This brief records a search for the thickness of a film with (001) faces that brings the mean nearest-neighbour distance of WSi2 (I4/mmm) to 2.5676 Å, to within 0.0030 Å, using PBE as implemented in GPAW 26.7.0. The admissible settings are limited to 3.9, 7.9, 11.8 and 15.7 Å.

The first run, at 11.8 Å, gives 2.5773 Å.
Since the value is too high and the direction is not yet known, 3.9 Å is tried next. The result is 2.5369 Å.
Since the target falls between the values at 3.9 Å and 11.8 Å, the next run is made at 7.9 Å, between them, and yields 2.5680 Å.
The target of 2.5676 Å is met at 7.9 Å, with 2.5680 Å. The search took three runs.